## Strain along [001] under uniaxial stress and the band gap of Si2GeN4 (P2_1/m)

This part of the data set records a search for the strain along [001] under uniaxial stress that brings the band gap of Si2GeN4 (P2_1/m) to 3.842 eV, to within 0.010 eV, using calculations with r2SCAN+D3(BJ) in VASP 6.6.1. Structural relaxation was done in a separate, earlier step with PBE, and the values here were computed on the resulting structures. The settings available for runs are 0, +0.8, +1.6 and +2.4 %, and each run uses exactly one of them.

At 0 %, the starting point, the calculation yields 4.066 eV. The search began at one end of the settings, where the result turned out too high. Only one direction was left open after that, and the following run, at +0.8 %, gave 4.003 eV. A linear estimate from the last two runs places the target near +2.84 %, so the next run is made at the nearest available setting, +2.4 %. It yields 3.849 eV. This is within the tolerance of the target, so the search ended here after three runs.